## Finding the biaxial strain in the (0001) plane at which WMoTeS3 (P3m1) reaches a target mean nearest-neighbour distance

Which biaxial strain in the (0001) plane gives WMoTeS3 (P3m1) a mean nearest-neighbour distance of 2.4809 Å, to within 0.0010 Å? This is determined by calculations with PBE+D3(BJ) in GPAW 26.7.0. The available settings are 0, +1, +2 and +3 %, and runs at any other setting are not possible.

At 0 %, the result is 2.4602 Å. The result so far is too low, and stretching a crystal usually moves its atoms apart. This points to +1 %. Result: 2.4668 Å.

The last two results, joined by a straight line, reach the target at about +3.1 %. At +3 %, the nearest available setting, the result is 2.4813 Å. That meets the target of 2.4809 Å. Search complete.